The volume per atom of In2Ni3Cu (P-6m2) is calculated at several values of pressure with PBEsol in VASP, until it reaches 12.80 Å³ to within 0.05 Å³. Runs can be carried out at 0, 3, 6 and 12 GPa, and nowhere in between.

At 0 GPa, the first calculation gives 13.72 Å³. At this stage the result is too high. It is known that pressure lowers the volume per atom, so the search moved to 3 GPa, which gave 13.46 Å³. A straight line through the last two runs reaches the target at about 10.6 GPa. The nearest available setting is 12 GPa, which gives 12.82 Å³. That is close enough to the target of 12.80 Å³, and the search stops after three runs.